Objective: find the pressure at which the band gap of Li3BiS3 (R3c) reaches 2.5 eV within 0.1 eV. Each run is an HSE03 calculation in VASP 6.6.1. Prior to these calculations, all structures were relaxed with PBEsol. Runs are available only at the following settings: 0, 5, 10, 15 and 20 GPa.

The first run is made at 0 GPa and gives 3.2 eV.

Run 1 was made at an extreme setting, and its result was too high. The search therefore continues on one side only, with 5 GPa. Result: 2.7 eV.

Direction correct, step insufficient. Next run at 15 GPa: 2.3 eV.

A straight line through the last two runs reaches the target at about 10.0 GPa. The nearest available setting is 10 GPa, which gives 2.5 eV.

This meets the target within the tolerance, which concludes the search.